The band gap is to be calculated with HSE12s in the unnamed code, one crystal at a time, until one of 8 crystals of four elements is found with a value of 4.05 eV, within 0.20 eV. The structures used here had been relaxed beforehand with a different method, r2SCAN. For every candidate, the mean atomic mass is known in advance:

| candidate | structure | mean atomic mass (u) |
|---|---|---|
| HfTiGe2O8 | I-4 | 41.63 |
| Al3NiIrRu | P3m1 | 72.15 |
| Ti2GaPt2Sb | I-42d | 112.90 |
| ZrHfGe2O8 | I-4 | 45.25 |
| Ta2NbCo2Cu | I4/mmm | 106.04 |
| CsKNb2O6 | R3m | 45.38 |
| Al3CoNiRu | P3m1 | 49.94 |
| TaNb5Co4Cu2 | I4/mmm | 84.03 |

Among crystals of four elements, a higher mean atomic mass has mostly gone together with a smaller band gap in earlier results. The search uses this as a guide. Starting with Al3NiIrRu, the calculated band gap is 0.00 eV. The value is too low. We move to a lower mean atomic mass and take ZrHfGe2O8 (45.25 u), which gives 6.32 eV. A linear estimate from the last two results places the target near a mean atomic mass of 54.91 u. The closest remaining candidate is Al3CoNiRu, with 49.94 u, which yields 0.00 eV. Because the last result falls short of the target, CsKNb2O6 is taken next for its lower mean atomic mass of 45.38 u. Its result is 4.40 eV. The search is concluded at this step. Given the rule that guided it and the values obtained, the mean atomic mass sought lies between 45.38 u and 49.94 u. Among the candidates that have not been tried, there is none in this range. For comparison, the closest result was that of CsKNb2O6, at 4.40 eV, after four runs in total.